Tuning the transverse strain of Cd5PbSe4S2 (Cm) through the strain along [010] under uniaxial stress

We determine, through calculations with r2SCAN in VASP 6.6.1, the strain along [010] under uniaxial stress at which the transverse strain of Cd5PbSe4S2 (Cm) equals -0.516 % within 0.050 %. Only the settings -1.5, -0.75, +0.75 and +1.5 % were available for the calculations, and any answer must be drawn from them.

The search opens with a run at -0.75 %, which gives 0.246 %. The value so far was too high. Because a crystal that is stretched in one direction usually shrinks across it, the next run used +1.5 %, which gave -0.492 %. That is close enough to the target of -0.516 %, and the search is complete after two runs.